Searching crystals that contain oxygen for a target mean nearest-neighbour distance

We seek, among 10 crystals that contain oxygen, a crystal whose mean nearest-neighbour distance equals 1.92 Å to within 0.01 Å, calculating the mean nearest-neighbour distance of each candidate in turn with MACE using MACE-MPA-0. Listed below is the known mean atomic mass of each candidate crystal.

\begin{tabular}{lrr}
\hline
candidate & structure & mean atomic mass (u) \\
\hline
Zr3SiO8 & R-3m & 36 \\
Al3Ga4InO12 & R3 & 33 \\
CdCuPb2O4 & P4/mmm & 82 \\
Nb3VO8 & Pmmm & 38 \\
NaCa2Ta3O10 & P4/mmm & 50 \\
Mn2CoSnO6 & R3 & 38 \\
Mg4ZrHfO8 & C2/m & 35 \\
AlP3O9 & Cc & 20 \\
AlRuBi2O6 & R-3 & 64 \\
Ta2InCuO6 & R32 & 64 \\
\hline
\end{tabular}

The choice of candidates was guided by earlier results for crystals that contain oxygen, in which a higher mean atomic mass is mostly accompanied by a larger mean nearest-neighbour distance.

Calculated first, NaCa2Ta3O10 has a mean nearest-neighbour distance of 2.08 Å.

The value lies above the target, which points to a candidate whose mean atomic mass is lower. For Al3Ga4InO12, with 33 u, the result is 1.92 Å.

The crystal thus satisfies the requirement, and the search concluded after two runs.